Among 13 crystals that contain scandium, you look for a formation energy of -1.658 eV/atom, with a tolerance of 0.070 eV/atom. The calculations run one by one in Quantum ESPRESSO with PBEsol. You start from the known mean atomic masses of the candidates, listed below.

| candidate | mean atomic mass (u) |
|---|---|
| ScTaGa2As2 (F222) | 85.9 |
| YScSi2O7 (C2/c) | 27.5 |
| YSc6Ga3N10 (Amm2) | 35.4 |
| Sc2GeTe2Se2 (Imm2) | 82.2 |
| Sc2CdS4 (spinel) | 47.2 |
| Y2Sc6AlGaN10 (P1) | 34.2 |
| YSc2InN4 (Cccm) | 43.7 |
| Sc3AlGa2N6 (Cm) | 32.1 |
| ScAl3Ga4N8 (Pm) | 32.3 |
| ScAl2In3N6 (P31m) | 44.0 |
| Sc3HfN4 (Pm-3m) | 46.2 |
| ScTaFe (Fmmm) | 93.9 |
| Sc2Al3In2N7 (Cm) | 35.6 |

Among crystals that contain scandium, those with a higher mean atomic mass mostly have a higher formation energy in earlier results, and this guides our choice.

You start with YScSi2O7, which gives -3.282 eV/atom. That is too low, so the next candidate has a higher mean atomic mass: Sc2GeTe2Se2, with 82.2 u. It gives -0.979 eV/atom. Since the value exceeds the target, Sc2CdS4 comes next, with a lower mean atomic mass of 47.2 u. It gives -1.610 eV/atom. The value is close enough to -1.658 eV/atom, so this crystal is the answer.